For Ta2C (CdI2 type), the mean nearest-neighbour distance is to be brought to 2.1669 Å, within 0.0007 Å, by choosing the biaxial strain in the (0001) plane. Calculations with PBEsol in GPAW at different settings settle the question. Here the available settings are -1.5, -1, -0.5 and 0 %, and results exist for no others.

At 0 %, the first run gives a value of 2.1802 Å.

We know that stretching a crystal usually moves its atoms apart. With the value so far too high, this tells us to continue with -1 %, and that run yields 2.1713 Å.

A straight line through the last two runs reaches the target at about -1.49 %. The nearest available setting is -1.5 %, which gives 2.1670 Å.

This meets the target of 2.1669 Å within the tolerance, which ends the search.